## Adjustment of biaxial strain in its plane to reach the required band gap of SnSeS (single layer)

Calculations with PBEsol in VASP were run to find the biaxial strain in its plane that brought the band gap of SnSeS (single layer) to 0.922 eV within 0.006 eV. Only the settings 0, +1, +2 and +3 % were available for runs.

The search started at +2 %, which gave 0.892 eV. The result fell short of the target, and a single run did not show which way to go. A second run at 0 % gave 0.811 eV. A linear estimate from the last two results put the target at about +2.7 %. The run was made at +3 %, the closest setting, and gave 0.926 eV. That value lay within the tolerance, and the search was closed.